The search covers 10 crystals of three elements. Goal: a band gap of 4.3 eV, within 0.2 eV. Each candidate is run separately with HSE06 in VASP 6.6.1. Structures come from an earlier relaxation with r2SCAN.

Each candidate comes with a known mean atomic mass, as follows:

```
candidate         mean atomic mass (u)
Cu2GeTe3 (Imm2)                  97.09
LaLuO3 (P3m1)                    72.38
Cd6Te5Se (Cmmm)                 115.95
Li2SiO3 (Cmc2_1)                 14.99
MgZnO2 (Pmmn)                    30.42
LuVO4 (I4_1/amd)                 48.32
SiGe2P4 (P2_1/m)                 42.46
TlAgSe (Pnma)                   130.41
Be3CdSe4 (P-43m)                 56.92
CsZnBi (P4/nmm)                 135.76
```

Earlier results for crystals of three elements show that a higher mean atomic mass mostly goes with a smaller band gap. This guides the choice.

First up: Cu2GeTe3. Result: 0.0 eV. To bring the value up, the next candidate has a lower mean atomic mass: MgZnO2 (30.42 u). It returns 4.2 eV. At 4.2 eV, MgZnO2 is close enough to 4.3 eV. This took two runs in all.